**Tuning the mean nearest-neighbour distance of BaPt5 (P6/mmm) by biaxial strain in the (11-20) plane**

To find the biaxial strain in the (11-20) plane that brings the mean nearest-neighbour distance of BaPt5 (P6/mmm) to 2.7736 Å (within 0.0010 Å), a series of PBEsol calculations was run in VASP. Only the following settings can be checked: -0.5, 0, +0.5 and +1 %.

Run 1 was made at -0.5 % and gave 2.7518 Å. At this stage the value is too low. Given that stretching a crystal usually moves its atoms apart, 0 % is the setting to try. It returns 2.7631 Å. On a linear estimate the target lies at about +0.46 %. Running at the nearest available setting, +0.5 %, yields 2.7681 Å. Drawing a straight line through the last two results puts the target near +1.05 %. At +1 %, the nearest setting available, the result is 2.7733 Å. Since this is within tolerance, the search ends after four runs.